We have 15 crystals of space group Pmm2 and want one whose minimum optical phonon frequency is 37 cm⁻¹, plus or minus 3 cm⁻¹. One candidate at a time, we calculate it with MACE-MPA-0 in MACE.

So before starting, here is the bulk modulus of each candidate, as found in earlier calculations.

```
candidate   bulk modulus (GPa)
GaInSbAs                 47.31
TaCd2SbAs4               50.65
Ca2TiSnO6               101.91
GaIn3Sb4                 42.88
Ti2CuPd                 135.40
Ni2CuSn                 142.03
Ti2NbCo8Cu              200.19
PdPt5Si5Ge              178.01
CoNi6Pt                 213.03
AlAg6Pb                  66.47
In3Cu3Sb2                48.58
RbYTeO                   25.72
TiNbN2                  330.81
TaBe2SbAs4               78.97
TaNbCo5Ru               240.60
```

The choice is guided by earlier results for crystals of space group Pmm2, in which a higher bulk modulus mostly came with a higher minimum optical phonon frequency. So we try Ca2TiSnO6 first, and the minimum optical phonon frequency is 55 cm⁻¹. Since that's too high, we look for a lower bulk modulus. For AlAg6Pb the bulk modulus is 66.47 GPa, and the result is 38 cm⁻¹. This result falls within the tolerance, which makes this crystal the one being looked for.